This part searches for a value of the biaxial strain in the (010) plane that brings the mean nearest-neighbour distance of Zr4CuAg (C2/m) to 2.8983 Å. Results within 0.0020 Å count as a match. The method is PBEsol, and the program is VASP. Results can be computed for 0, +0.75, +1.5 and +2.25 %, but not for any other setting.

At 0 %, the first run gives 2.8760 Å. So far the result is too low. Since stretching a crystal usually moves its atoms apart, the next setting should be +0.75 %. The run with +0.75 % gives 2.8848 Å.

The last two runs define a straight line. This line reaches the target at roughly +1.90 %. The run at the nearest setting, +2.25 %, gives 2.9035 Å. A linear estimate from the last two runs puts the target near +1.83 %. The closest setting I can use is +1.5 %. The result there is 2.8941 Å. The settings +1.5 % and +2.25 % are neighbours. The target of 2.8983 Å lies between their results. Neither result is within the tolerance. The closest one is +1.5 %, with 2.8941 Å. A straight line between the two results reaches the target at about +1.84 %.